## Target lattice parameter c of Ga4Se3S (Cm): search over share of Se replaced by Te

For Ga4Se3S (Cm), the share of Se replaced by Te is varied until the lattice parameter c is 6.666 Å within 0.020 Å. All runs use r2SCAN+D3(BJ) in the unnamed code. The available settings are limited to 0, 33.3, 66.7 and 100 %.

At 100 % the result is 6.833 Å. The result of the first run, made at an end of the range, is too high. Only settings on one side are left, and 33.3 % comes next, giving 6.551 Å. Taking the last two runs as a straight line, the target falls at about 61 %. The closest setting available, 66.7 %, yields 6.662 Å. The result is within the tolerance, and the search stops.